The question is which biaxial strain in the (0001) plane gives AlGa2As3 (P3m1) a minimum direct gap of 0.68 eV, within 0.03 eV. It is answered by calculations with G0W0@PBE, carried out in ABINIT. Each structure had first been relaxed with PBEsol. Calculations are available only at the following settings: 0, +0.8, +1.6 and +2.4 %.

The search begins at 0 %, which gives 1.20 eV.

The search proceeds to +0.8 % and obtains 1.03 eV. This follows from the first run, made at the edge of the range, having returned too high a value, which left only one side to explore.

Drawing a straight line through the last two results gives about +2.45 % for the target. The run is made at +2.4 %, the nearest available setting, and yields 0.68 eV.

That is close enough to 0.68 eV, and no further runs are made. In total three runs were needed.